**Selection by band gap among crystals of space group R-3m**

The aim is to find which of 9 crystals of space group R-3m has a band gap of 3.038 eV, within 0.100 eV. The band gap is calculated for one candidate at a time with PBEsol+U in VASP. The crystal structures were relaxed beforehand with PBE, a different method from the one used for these values.

The candidates and their known mean atomic mass are listed below.

```json
[
  {"candidate": "VO", "mean atomic mass (u)": 33},
  {"candidate": "MgZn3S4", "mean atomic mass (u)": 44},
  {"candidate": "CoPdO2", "mean atomic mass (u)": 49},
  {"candidate": "Mg3Zn2O5", "mean atomic mass (u)": 28},
  {"candidate": "MgZn3O4", "mean atomic mass (u)": 36},
  {"candidate": "MgZn3Se4", "mean atomic mass (u)": 67},
  {"candidate": "Zn2Sn3O5", "mean atomic mass (u)": 57},
  {"candidate": "LaCuO2", "mean atomic mass (u)": 59},
  {"candidate": "Sc3GaCu2O8", "mean atomic mass (u)": 33}
]
```

Previous results for crystals of space group R-3m show mean atomic mass and band gap varying in opposite directions in most cases, those with a higher mean atomic mass having a smaller band gap. This was used to direct the search.

For the first candidate, Zn2Sn3O5, the band gap comes out as 0.000 eV. Since the result is too low, VO is chosen next for its lower mean atomic mass of 33 u. Its calculated value is 2.501 eV. By a straight line through the last two points, the target corresponds to a mean atomic mass of about 28 u. Mg3Zn2O5, with 28 u, is the closest of the remaining crystals and gives 3.018 eV. Its value lies within the tolerance, and it is thus the crystal sought.